This search targets a volume per atom of 23.078 Å³ (within 0.040 Å³) for KNbS3 (R3m) by varying the share of Nb replaced by Ta. All runs use PET-MAD-S 1.6 in UPET 0.3.1. For this question I was limited to 0, 25, 75 and 100 %.

My first run, at 0 %, gives 23.795 Å³.

I began at an extreme of the setting range and obtained a value above the target. That left settings on one side only, and I continued with 25 %, which yielded 23.611 Å³.

A linear estimate from the last two points gives about 97 %. I therefore run at 100 %, the nearest available setting, and get 23.076 Å³.

This is close enough to 23.078 Å³ to meet the tolerance, and I stopped there.